# Search of bismuth-doped crystals for a crystal of given change in volume per atom

The aim is to find, among 14 bismuth-doped crystals, a crystal with a change in volume per atom of 1.559 %, to within 0.100 %. Each candidate is calculated in turn with PET-OMat-S in UPET. Earlier calculations supply the following distances to the site's neighbours for the candidates.

| candidate | crystal structure | defect | mean distance to neighbours (Å) |
|---|---|---|---|
| Si2Ge3Sn | C222 | Bi-doped, cell of 24 atoms | 2.77 |
| MgZnSn2O6 | R3 | Bi-doped, cell of 40 atoms | 2.25 |
| Ag2O3 | Fdd2 | Bi-doped, cell of 30 atoms | 2.23 |
| Ag2HgSnTe2Se2 | Fmm2 | Bi-doped, cell of 32 atoms | 2.93 |
| TiSn3S8 | R-3m | Bi-doped, cell of 24 atoms | 2.76 |
| Si2Ge | P3m1 | Bi-doped, cell of 36 atoms | 2.67 |
| LaSbTe | P4/nmm | Bi-doped, cell of 24 atoms | 3.34 |
| Ti4C3N | Pm-3m | Bi-doped, cell of 32 atoms | 2.31 |
| K2SnAs2 | Ibam | Bi-doped, cell of 30 atoms | 2.88 |
| Cd2SiGeO6 | R3 | Bi-doped, cell of 40 atoms | 2.23 |
| Zn2Sn2Sb3As | C2 | Bi-doped, cell of 32 atoms | 2.86 |
| GaAs | wurtzite | Bi-doped, cell of 48 atoms | 2.69 |
| HfSn3O8 | Cmmm | Bi-doped, cell of 24 atoms | 2.23 |
| In2SbAs | P3m1 | Bi-doped, cell of 36 atoms | 2.90 |

Among bismuth-doped crystals, a larger distance to the site's neighbours has mostly gone with a smaller change in volume per atom in earlier results. This guides which candidate I try next.

The first candidate is Bi-doped In2SbAs, and its change in volume per atom comes out as 0.531 %. Too low. I pick Bi-doped Si2Ge, with a smaller distance to the site's neighbours of 2.67 Å, and get 2.071 %. Drawing a straight line through the last two points, I expect the target at a distance to the site's neighbours of roughly 2.75 Å. I pick Bi-doped TiSn3S8 (2.76 Å) and get 2.673 %. For Bi-doped TiSn3S8, the value went the wrong way, which shows that the distance to the site's neighbours is only part of the picture. The next candidate, Bi-doped K2SnAs2, has a larger distance to the site's neighbours of 2.88 Å, chosen because the last result was too high. Its result is 1.476 %. This is the crystal I was looking for, so the search ends here.